The biaxial strain in the (001) plane at which TiPdSi2 (Pmc2_1) reaches a desired mean nearest-neighbour distance

This search asks which biaxial strain in the (001) plane gives TiPdSi2 (Pmc2_1) a mean nearest-neighbour distance of 2.489 Å, to within 0.003 Å. Each step is a PBEsol calculation in VASP. Only the settings -1.5, 0, +1.5 and +3 % are available for calculation.

We start at 0 % and obtain 2.442 Å.

The value so far is too low. Since stretching a crystal usually moves its atoms apart, the next run moves to +3 %, which gives 2.488 Å.

This result lies close enough to the target of 2.489 Å, and the search ends after two runs.